At which share of As replaced by Sb does GaAs (zinc blende) reach a maximum zone-centre vibration frequency of 211.6 cm⁻¹, within 2.0 cm⁻¹? We answer this with PET-OMat-S calculations in UPET. Runs can only be done at 0, 25, 50, 75 and 100 %.

At 50 %, the first result is 230.9 cm⁻¹.

Too high so far. To find the right direction, a second run at 25 % is made, giving 239.6 cm⁻¹.

Since the value moved away, we try 75 % instead, which yields 221.2 cm⁻¹.

Going further in the same direction, 100 % returns 211.8 cm⁻¹.

Since this falls within the tolerance, no further run is needed.

Below is every run from this study, in chronological order.

\begin{tabular}{lr}
\hline
share replaced (\%) & max. vibration at Γ (cm⁻¹) \\
\hline
50 & 230.9 \\
25 & 239.6 \\
75 & 221.2 \\
100 & 211.8 \\
\hline
\end{tabular}